This exercise looks for a minimum direct gap of 0.6 eV, within 0.1 eV, among 9 films that contain antimony. Candidates are run one after the other with r2SCAN+D3(BJ) in the unnamed plane-wave code. Known values of the mean nearest-neighbour distance from earlier calculations are given for all candidates in the table below.

| candidate | crystal structure | film | mean nearest-neighbour distance (Å) |
|---|---|---|---|
| In6SbAs2P3(10-10) | P31m | 13.0 Å | 2.5679 |
| Ga3Sb2P(010) | Imm2 | 18.7 Å | 2.4507 |
| Li9Bi2Sb(001) | Immm | 7.0 Å | 2.7186 |
| Al2SbP(11-20) | R3m | 6.2 Å | 2.4162 |
| GaHgSbTe(11-20) | R3m | 11.1 Å | 2.6575 |
| Si6Sb2N4O3(010) | – | 8 Å, Sb at the surface | 1.7486 |
| SrCaSbI(110) | P4/mmm | 16.5 Å | 3.1832 |
| LaSbO4(010) | Pbcn | 12.9 Å | 2.0240 |
| LiSbO3(11-20) | R-3 | 5.2 Å | 1.9311 |

For films that contain antimony, earlier results link a larger mean nearest-neighbour distance to a smaller minimum direct gap in most cases. The choice of candidates follows this rule. For LiSbO3(11-20), the first candidate, the calculation gives 2.6 eV. We need a lower value and therefore a larger mean nearest-neighbour distance. The next candidate, Li9Bi2Sb(001) (2.7186 Å), yields 0.8 eV. This is too high, so the next candidate has a larger mean nearest-neighbour distance: SrCaSbI(110), with 3.1832 Å. It gives 0.6 eV. This is the crystal the search was looking for.